A hunt through crystals of space group P6_3mc for a given elastic constant C44

Can one of 9 crystals of space group P6_3mc reach an elastic constant C44 of 72 GPa? A match within 4 GPa counts. We test candidates one after another with PET-OMat-S, run in UPET. Earlier calculations give the mean nearest-neighbour distance of each candidate. The table lists them.

```
candidate  mean nearest-neighbour distance (Å)
AlGaInAs3                               2.5179
AlGaInP3                                2.4130
HfTiSbP                                 2.5863
Ga4SbP3                                 2.4285
MgHgS2                                  2.5037
Na6ZnSe3S                               2.6783
CrAlMoC                                 2.1872
Zr3SiC4                                 2.0041
TaAlMoC                                 2.3019
```

Earlier results give a useful hint, at least for crystals of space group P6_3mc. The mean nearest-neighbour distances and elastic constants C44 mostly move in opposite directions. So a candidate with a larger mean nearest-neighbour distance likely has a lower elastic constant C44.

AlGaInAs3 comes first. It gives 28 GPa.

Too low. TaAlMoC has a smaller mean nearest-neighbour distance, namely 2.3019 Å, so it comes next. It gives 124 GPa.

A linear estimate puts the ideal mean nearest-neighbour distance at about 2.4189 Å. Among those left, AlGaInP3 is nearest with 2.4130 Å. It gives 34 GPa.

The search has not found the crystal it was after. Its mean nearest-neighbour distance should be between 2.3019 Å and 2.4130 Å, judging by the results so far and by the rule that steered the search. None of the candidates not yet tried lies there. The nearest result was for AlGaInP3, at 34 GPa.